Locating a target uniaxial stress for TiTaRu2 (P4/mmm) by scanning the strain along [001] under uniaxial stress

The target is a uniaxial stress of 0.675 GPa (within 0.090 GPa) for TiTaRu2 (P4/mmm). Calculations with PBE in CP2K 2026.2 locate the required strain along [001] under uniaxial stress. We considered exclusively the values -1, -0.5, +0.5 and +1 %.

We start at +1 % and obtain 0.870 GPa. Physical reasoning sets the next step: more stretching needs more tensile stress. As the value is too high, the search continues at +0.5 % and obtains 0.436 GPa. Although the target of 0.675 GPa falls between the results for +0.5 % and +1 %, neither neighbouring setting is within the tolerance. The nearest result, 0.870 GPa, comes from +1 %. Interpolating linearly gives an estimate of about +0.78 %.